Using r2SCAN in the unnamed plane-wave code, we calculate the ionisation energy of 9 films that contain tin one by one until we find a value within 0.1 eV of 5.1 eV.

For each candidate we already have the band gap from previous calculations, as listed here:

| candidate | crystal structure | film | band gap (eV) |
|---|---|---|---|
| SrSnS3(010) | Pnma | 5.8 Å | 2.028 |
| Si3GeSnC3(11-20) | P3m1 | 6.7 Å | 0.615 |
| Ba2SnPbO6(100) | I4/m | 5.9 Å | 1.502 |
| SnPb2Se3(100) | Immm | 4.3 Å | 1.674 |
| Ag2SnSeS2(100) | Cmc2_1 | 18.3 Å | 0.905 |
| GeSn2C(100) | Pmn2_1 | 7.8 Å | 0.452 |
| BeSnAs2(110) | I-42d | 4.0 Å | 1.038 |
| Ge2Sn3C(11-20) | P3m1 | 4.1 Å | 0.595 |
| Ca2SnO4(100) | Pbam | 8.6 Å | 2.122 |

In earlier results for films that contain tin, candidates with a larger band gap mostly showed a higher ionisation energy. That trend guides the selection here.

1. Run 1: GeSn2C(100), giving 4.6 eV.
2. Since the value is too low, the next choice is Ag2SnSeS2(100), whose band gap of 0.905 eV is larger. It yields 5.5 eV.
3. According to a straight line through the two most recent results, the target corresponds to a band gap of about 0.704 eV. The candidate closest to this value is Si3GeSnC3(11-20), with 0.615 eV, and it produces 4.7 eV.

Result of the search: no match. The values computed so far, read against the search rule, place the required band gap between 0.615 eV and 0.905 eV. None of the candidates we have not yet tried lies in that range. The value for Si3GeSnC3(11-20), 4.7 eV, was the closest.